To find which of 11 crystals of space group P3m1 reaches a band gap of 0.30 eV to within 0.07 eV, candidates were calculated in turn using LDA as implemented in FLEUR. The atomic positions and cell shapes had been optimized beforehand with PBE. The following table lists the candidates with their previously known mean atomic masses.

| candidate | mean atomic mass (u) |
|---|---|
| Ga2AsP | 61.34 |
| Mg2PBr | 39.87 |
| SiGe2 | 57.78 |
| LaAlO3 | 42.78 |
| GaInAs2 | 83.60 |
| ScAlP2 | 33.47 |
| Mg2PCl | 28.76 |
| ZrHfN2 | 74.43 |
| Si4SnC5 | 29.11 |
| Mg2PI | 51.62 |
| SiGe5 | 65.21 |

Among crystals of space group P3m1, a higher mean atomic mass has in earlier results mostly gone with a smaller band gap, which served as a guide in choosing the next candidate. A calculation for Mg2PBr, the first candidate, yields 1.60 eV. As the value is above the target, ZrHfN2 is chosen next for its higher mean atomic mass of 74.43 u, and it gives 0.00 eV. From the last two results, a linear estimate points to a mean atomic mass of about 67.95 u. Among the crystals not yet calculated, SiGe5 lies nearest, at 65.21 u, and gives 0.00 eV. This is too low, so a crystal with a lower mean atomic mass is taken next: SiGe2, with a mean atomic mass of 57.78 u. It gives 0.29 eV. After four runs, SiGe2 gives 0.29 eV, which satisfies the target.